Candidates: 11 crystals that contain caesium. Target volume per atom: 23.74 Å³, within 0.30 Å³. Method: PBE+U in VASP, one candidate at a time.

Each candidate's mean atomic mass is listed below. No calculation is needed for it.

```
candidate	structure	mean atomic mass (u)
Cs2RbFeF6	Fm-3m	52.1
CsFe2O3	C2/m	48.8
CsCrCoF6	C2/m	39.8
Cs2Zn2Fe4O7	P4_2/mnm	48.8
CsRbCo2F8	P4/nmm	40.7
Cs2CoPdF6	I4/mmm	54.5
Cs4NiCuF8	P4/mmm	57.6
CsCrS2O8	P321	31.4
Cs4Rb2Mn2O7	P2_1/c	61.6
Cs2MgCoF6	P4/mmm	46.3
CsVO2F2	Pnma	42.3
```

For crystals that contain caesium, mean atomic mass and volume per atom tend to rise together. Earlier results show a higher mean atomic mass mostly paired with a larger volume per atom. This steers the choice. The first candidate is CsCrCoF6. Its volume per atom comes out at 16.33 Å³. This undershoots. The search turns to Cs4Rb2Mn2O7, whose mean atomic mass is higher at 61.6 u. The result is 23.75 Å³. The result matches 23.74 Å³. This crystal is the answer.